### A screen of films that contain sulfur for a chosen ionisation energy

Among 11 films that contain sulfur, we look for an ionisation energy of 5.3 eV. A deviation of up to 0.1 eV is accepted. Candidates are calculated one by one with PBEsol, using Quantum ESPRESSO. We already know the mean nearest-neighbour distance of every candidate from earlier calculations. Here they are.

| candidate | crystal structure | film | mean nearest-neighbour distance (Å) |
|---|---|---|---|
| Pb3Se2S(100) | Immm | 8.5 Å | 2.778 |
| MgS(001) | rock salt | 10.4 Å | 2.550 |
| HfSnS4(010) | Pc | 18.9 Å | 2.508 |
| ZnCd2SeS2(100) | I-4m2 | 6.1 Å | 2.417 |
| Cd2HgSe2S(100) | Imm2 | 6.4 Å | 2.548 |
| SiSnSO3(010) | – | 9 Å, S at the surface | 1.834 |
| GaInS3(11-20) | R3c | 9.5 Å | 2.322 |
| AlPS4(100) | I-4 | 11.1 Å | 2.082 |
| CdPb3S4(11-20) | R-3m | 8.2 Å | 2.647 |
| MgHg2Te2S(100) | Imm2 | 4.5 Å | 2.586 |
| Ca3SeS2(11-20) | P-6m2 | 4.0 Å | 2.652 |

In films that contain sulfur, mean nearest-neighbour distance and ionisation energy mostly move in opposite directions: a larger mean nearest-neighbour distance goes with a lower ionisation energy. Earlier results show this, and we use it here.

The first candidate is AlPS4(100). Its ionisation energy comes out at 6.5 eV. Since the result is too high, we choose a crystal with a larger mean nearest-neighbour distance. This is CdPb3S4(11-20), at 2.647 Å. Its result is 4.8 eV. A straight line through the last two results puts the target at a mean nearest-neighbour distance of about 2.481 Å. Of the remaining candidates, HfSnS4(010) comes nearest (2.508 Å). It gives 6.0 eV. A straight line through the last two results reaches the target at a mean nearest-neighbour distance near 2.589 Å. The closest candidate still left is MgHg2Te2S(100) (2.586 Å), which gives 5.3 eV. So the search ends with this crystal, close enough to 5.3 eV.